The question is which share of Ti replaced by Zr gives TiO (P-62m) a lattice parameter a of 4.9570 Å, to within 0.0100 Å. I answered it with PBEsol calculations in the unnamed plane-wave code. Runs are only available at 0, 16.7, 50, 83.3 and 100 %.

A first run at 16.7 % gives 5.0083 Å. Too high. With one point the direction is unclear, so a second run at 50 % gives 5.1227 Å. A linear estimate from the last two runs points to about 2 %, so I ran the nearest setting, 0 %: 4.9596 Å. That is within the tolerance, so the search stops here.